# The ionisation energy of films with (11-20) faces that contain phosphorus: finding a match to a target

Which of 11 films with (11-20) faces that contain phosphorus has an ionisation energy of 4.95 eV, within 0.02 eV? The ionisation energy is calculated with PBEsol in SIESTA, one candidate at a time. All structures had first been relaxed, using PBE. Earlier calculations give the band gap of each candidate:

| candidate | crystal structure | film | band gap (eV) |
|---|---|---|---|
| ScAl2P3(11-20) | P-6m2 | 3.6 Å | 0.53 |
| Ga3SbAsP(11-20) | P3m1 | 6.2 Å | 0.33 |
| Al2PN(11-20) | R3m | 5.2 Å | 0.71 |
| GaInAsP(11-20) | R3m | 8.3 Å | 1.28 |
| Al3B2As3P2(11-20) | R3m | 7.5 Å | 0.81 |
| Al2In3As4P(11-20) | R3m | 8.4 Å | 1.25 |
| GaInSbP(11-20) | R3m | 6.4 Å | 0.21 |
| GaInP2(11-20) | P3m1 | 6.1 Å | 1.09 |
| Ga2In3AsP4(11-20) | R3m | 4.1 Å | 1.83 |
| Al5As4P(11-20) | R3m | 4.0 Å | 2.02 |
| Ga2PN(11-20) | P3m1 | 7.1 Å | 1.06 |

In earlier results for films with (11-20) faces that contain phosphorus, band gap and ionisation energy mostly rise together, a larger band gap coming with a higher ionisation energy. The next candidate is chosen accordingly.

The search starts with Al2In3As4P(11-20): 5.09 eV. This is more than the target, which points toward a smaller band gap. Ga2PN(11-20), with 1.06 eV, gives 5.33 eV. Moving to Ga2PN(11-20) took the result away from the target, so the band gap is only a rough guide. The search goes on. To bring the value down, we choose a smaller band gap. GaInSbP(11-20) has 0.21 eV and gives 4.81 eV. Through the last two results, a straight line meets the target near a band gap of 0.44 eV. ScAl2P3(11-20), with 0.53 eV, is closest of those left and gives 4.96 eV. Being close enough to 4.95 eV, this crystal ends the search.